### Tuning the lattice parameter b of Pd4SiGe3 (Pm) by pressure

The goal is a lattice parameter b of 3.316 Å for Pd4SiGe3 (Pm), within 0.010 Å. We vary the pressure and calculate with PET-MAD-S 1.6 in UPET. Calculations are available only at 0, 5, 10 and 20 GPa.

At 0 GPa, the result is 3.524 Å. Because pressure usually shortens the lattice parameters, a result that is too high points to 10 GPa. That setting gives 3.412 Å. The last two runs suggest, by a straight line, about 18.6 GPa. The closest setting we can use is 20 GPa. It yields 3.320 Å. The tolerance is met, and the search ends here.